Which of the point defects in crystals that contain aluminium reaches a given substitution energy

This part of the data set asks which of 11 point defects in crystals that contain aluminium has a substitution energy of 1.8 eV, within 0.3 eV. The substitution energy is calculated for one candidate at a time with r2SCAN+D3(BJ)-ATM in the unnamed code. The table below lists the change in volume per atom of each candidate, taken from earlier calculations.

| candidate | crystal structure | defect | change in volume (%) |
|---|---|---|---|
| AlAgS2 | P3m1 | Cd-doped, cell of 36 atoms | 1.843 |
| TiAl3 | Cu3Au type | Nb-doped, cell of 32 atoms | 0.216 |
| CaAl2O4 | P2_1/m | Na-doped, cell of 28 atoms | 0.065 |
| AlCu2BS4 | I-4 | Sn-doped, cell of 32 atoms | 2.927 |
| V2AlC | P6_3/mmc | B-doped, cell of 32 atoms | 0.584 |
| MgAlInSe4 | I-4 | Si-doped, cell of 56 atoms | 0.809 |
| MgAl2O4 | Cmcm | H-doped, cell of 70 atoms | 0.627 |
| Al6InSb7 | R3m | Ga-doped, cell of 56 atoms | -0.729 |
| Al4SbAsP2 | R3m | Te-doped, cell of 32 atoms | -0.501 |
| AlN | wurtzite | Ge-doped, +2.4% biaxial strain in the (0001) plane, cell of 48 atoms | 1.816 |
| LaAlO3 | R-3c | W-doped, cell of 40 atoms | 3.071 |

The choice of candidates is guided by earlier results for point defects in crystals that contain aluminium. In these, a larger change in volume per atom has mostly come with a higher substitution energy.

Na-doped CaAl2O4 is calculated first, with a result of 5.2 eV. That is above the target. The next candidate therefore has a smaller change in volume per atom: Ga-doped Al6InSb7, at -0.729 %, which gives -0.1 eV. A linear estimate from the last two results places the target near a change in volume per atom of -0.444 %. The closest remaining candidate is Te-doped Al4SbAsP2, at -0.501 %. It gives 0.2 eV. This search did not find a matching crystal in three runs. Its results, read together with the search rule, place the wanted change in volume per atom between -0.501 % and 0.065 %. No untried candidate has a change in volume per atom within those bounds. The closest value obtained was 0.2 eV, for Te-doped Al4SbAsP2.